So we have 13 crystals that contain phosphorus to pick from. Target minimum optical phonon frequency: 65.14 cm⁻¹, tolerance 3.00 cm⁻¹. Calculations are PBEsol+D3(BJ) in SIESTA, one crystal at a time.

We already know the bulk modulus of each candidate from earlier calculations. Here they are.

| candidate | structure | bulk modulus (GPa) |
|---|---|---|
| Al3P2N | P3m1 | 104.38 |
| Al2PN | P3m1 | 116.98 |
| AlIn5P6 | P3m1 | 72.62 |
| GaP | wurtzite | 86.26 |
| Al5As2P3 | I-4m2 | 82.79 |
| Zn2PBr | P3m1 | 46.93 |
| In3BP4 | P-43m | 84.98 |
| AlGaPN | R3m | 114.85 |
| In3AsPN | Imm2 | 81.02 |
| InP | wurtzite | 69.31 |
| Ga3AsPN | Imm2 | 96.71 |
| Ga2AsP | P3m1 | 79.28 |
| Al3As2P | Imm2 | 78.95 |

Here is a useful trend. Among crystals that contain phosphorus, when the bulk modulus is higher, the minimum optical phonon frequency is mostly higher too. Earlier results show this. We follow it.

Start with InP. It comes out at 47.41 cm⁻¹. Below target. Next is In3AsPN, whose bulk modulus is higher, at 81.02 GPa. We get 40.32 cm⁻¹. With In3AsPN we drifted away from the target. So there's more to it than the bulk modulus. Let's continue. Since the value falls short of the target, the search moves to a higher bulk modulus and takes Ga3AsPN (96.71 GPa). Its result is 68.03 cm⁻¹. This crystal fits. The search ends here.